The biaxial strain in the (0001) plane is sought at which AlN (wurtzite) has a band gap of 3.48 eV within 0.05 eV. Each run is a PBEsol calculation in the unnamed plane-wave code. The accessible settings are limited to 0, +1.2, +2.4 and +3.6 %.

First run: 0 %, with 4.09 eV. Since the first run, at an extreme setting, came out too high, only the settings on one side remain. Setting +1.2 % follows and gives 3.85 eV.

A straight line through the last two runs reaches the target at about +3.1 %. The nearest available setting, +3.6 %, gives 3.38 eV. The target lies between the results at +1.2 % and +3.6 %, so the next run is at +2.4 %, between them. It gives 3.61 eV. No setting meets the tolerance. The target 3.48 eV lies between the results for +2.4 % and +3.6 %, but neither is close enough. The nearest is +3.6 %, with 3.38 eV. Linear interpolation reaches the target at about +3.1 %.